Adjusting the biaxial strain in the (110) plane to reach a set density in Fe7Co4Ni3 (P4/mmm)

We sought the biaxial strain in the (110) plane at which the density of Fe7Co4Ni3 (P4/mmm) reaches 8.906 g/cm³ to within 0.030 g/cm³, using PBEsol calculations in the unnamed plane-wave code. Runs are available at -2.4, -1.2, 0, +1.2 and +2.4 % and at no other settings.

The first calculation, at 0 %, gave 8.652 g/cm³. It is known that stretching a crystal usually lowers its density. With the current value too low, the search moved to -1.2 %, where the result was 8.787 g/cm³.

A linear estimate based on the last two runs places the target near -2.3 %. We therefore calculated at -2.4 %, the closest available setting, and obtained 8.923 g/cm³. With this value inside the tolerance, the search was concluded.